Task: among 10 crystals of space group Cm, identify one whose minimum direct gap is 2.07 eV to within 0.20 eV. The minimum direct gap is obtained with HSE06@PBE calculations in GPAW, one crystal at a time. Structural relaxation had been carried out beforehand with PBEsol. For every candidate the mean atomic mass is known in advance:

<table>
<tr><th>candidate</th><th>mean atomic mass (u)</th></tr>
<tr><td>Y3Al2InN6</td><td>43.3</td></tr>
<tr><td>AlIn2Sb3</td><td>103.7</td></tr>
<tr><td>AlIn2P3</td><td>58.3</td></tr>
<tr><td>GeSnTe2</td><td>111.6</td></tr>
<tr><td>MgZnCd2S4</td><td>55.3</td></tr>
<tr><td>AlIn2As3</td><td>80.2</td></tr>
<tr><td>NaLi7O4</td><td>11.3</td></tr>
<tr><td>WMo2TeO12</td><td>43.5</td></tr>
<tr><td>BaZr2PbO6</td><td>62.3</td></tr>
<tr><td>Pt4Se3S5</td><td>98.1</td></tr>
</table>

For crystals of space group Cm, earlier results show the minimum direct gap is mostly smaller where the mean atomic mass is higher. That points the way.

1. The calculation for WMo2TeO12, taken first, gives 2.36 eV.
2. The value is too high. Moving to a higher mean atomic mass, MgZnCd2S4 (55.3 u) gives 2.71 eV.
3. The result for MgZnCd2S4 moved away from the target, against the rule of thumb, so the mean atomic mass is not all that counts. The search continues. Since the value exceeds the target, we choose a higher mean atomic mass: AlIn2P3 (58.3 u), which gives 2.18 eV.

This is the crystal we were looking for, so the search ends here.